For LiCl (rock salt), the share of Cl replaced by Br is varied until the calculated volume per atom equals 16.1 Å³ within 0.2 Å³. All runs use PBEsol in the unnamed code. Only the following settings can be evaluated: 0, 25, 50, 75 and 100 %.

The search begins at 75 %, which gives 19.0 Å³.

With the value too high and only one run available, the correct direction is unknown. A run at 100 % gives 19.8 Å³.

The last step went in the wrong direction, so the next run is made at 50 %, on the other side. It gives 18.1 Å³.

Moving in the same direction, a run is made at 0 %, since the previous step fell short. It gives 16.2 Å³.

This is within the tolerance of the target, and the search ends.

For reference, the complete set of runs is tabulated below in the sequence in which they were carried out.

```
share replaced (%)  volume per atom (Å³)
75                                  19.0
100                                 19.8
50                                  18.1
0                                   16.2
```